## Which biaxial strain in the (001) plane brings SiGeO4 (Cmmm) to the desired density

I looked for the biaxial strain in the (001) plane at which SiGeO4 (Cmmm) has a density of 5.088 g/cm³, allowing 0.010 g/cm³ either way, using PBE in VASP 6.6.1. The calculations can only be carried out at -1.5, -0.75, 0, +0.75 and +1.5 %, so the answer is limited to these settings.

I began at 0 %, which gave 5.141 g/cm³. With the result too high, I relied on the fact that stretching a crystal usually lowers its density. That points towards +1.5 %, which gave 5.030 g/cm³. On a straight line through the two latest runs, the target falls at about +0.72 %. The run at +0.75 %, the closest available, gave 5.085 g/cm³. As this is within the tolerance, no further runs were needed. The search took three runs in total.